We search for the share of Al replaced by In that brings the lattice parameter c of AlFeCo2 (Heusler) to 5.98 Å, allowing 0.01 Å, using MACE-MPA-0 in MACE 0.3.16. The available runs cover 0, 33.3, 66.7 and 100 % and no other settings.

The search begins at 0 %, which gives 5.72 Å.

Run one was made at the edge of the available settings. Its value was too low, which leaves settings on one side only. Setting 66.7 % comes next and gives 5.92 Å.

A linear estimate from the last two runs puts the target near 87 %. We run at 100 %, the closest available setting, and obtain 5.98 Å.

That meets the target of 5.98 Å within the tolerance. The search ends after three runs.